PbS (rock salt): adjusting share of Pb replaced by Cd to reach a given lattice parameter a

I ask at which share of Pb replaced by Cd the lattice parameter a of PbS (rock salt) reaches 5.581 Å, within 0.020 Å, and answer it with PET-OMat-S calculations in UPET 0.3.1. I can only run calculations at the following settings: 0, 16.7, 83.3 and 100 %.

At 16.7 % the result is 5.932 Å. That is too high, and one run does not show which way to go, so I make a second run at 83.3 %. It gives 5.595 Å. This is within the tolerance, so I stop here.